Using PET-OMAD-S in UPET, the strain along [010] under uniaxial stress was adjusted from run to run to bring the uniaxial stress of BaBiO3 (C2/m) to -1.03 GPa, within 0.10 GPa. The available settings are limited to -1, -0.5, +0.5 and +1 %.

Run 1 is at -1 % and gives -1.30 GPa. The value so far is too low. Since more stretching needs more tensile stress, the next run used +0.5 %, which gave 0.61 GPa. The runs at -1 % and +0.5 % enclose the target, so the next setting is -0.5 %, between them. The result is -0.64 GPa. The search ends without a match. The target of -1.03 GPa lies between the results for -1 % and -0.5 %, which are neighbours among the available settings, yet both are outside the tolerance. -1 % comes closest with -1.30 GPa. Interpolating linearly gives roughly -0.80 %.